The aim is to find the number of layers giving HfSe2 (CdI2 type) a minimum direct gap of 1.327 eV, accurate to 0.004 eV. Each run is an LDA calculation in Quantum ESPRESSO. The crystal structures were relaxed beforehand with PBE+D3(BJ). The set of possible runs is fixed: 1, 2, 3 and 5 layers.

At 1 layer, the first value obtained is 1.411 eV. The first setting tried sits at the edge of the range, and the result was too high. Only settings on one side are left to try. 3 layers comes next and yields 1.344 eV. Right direction, not far enough: the next run goes on to 5 layers and gives 1.329 eV. This meets the target of 1.327 eV within the tolerance, so no further runs are needed.